The density of Ba3SrH6Se12N2 (P-6) should come to 4.535 g/cm³, within 0.050 g/cm³. I search over the pressure, with PBE in the unnamed plane-wave code. Runs are possible at 0, 2, 4 and 8 GPa only.

I start at 0 GPa. It gives 4.195 g/cm³.

So far the result is too low. I know that pressure raises the density. That points to 2 GPa, and there I got 4.517 g/cm³. This is close enough to 4.535 g/cm³. The search ends after two runs.